This entry records a search for the share of Br replaced by I at which LiBr (rock salt) attains a density of 3.559 g/cm³ to within 0.020 g/cm³, using LAK in VASP 6.6.1. Calculations for this entry are available only at 0, 25, 50 and 75 %.

The search begins at 0 %, where the result is 3.424 g/cm³.

The opening run sat at the end of the available range and fell short of the target. Only one direction is left to try, so 25 % follows, with a result of 3.547 g/cm³.

The result lies within the allowed deviation from the target, so the search ends after two runs.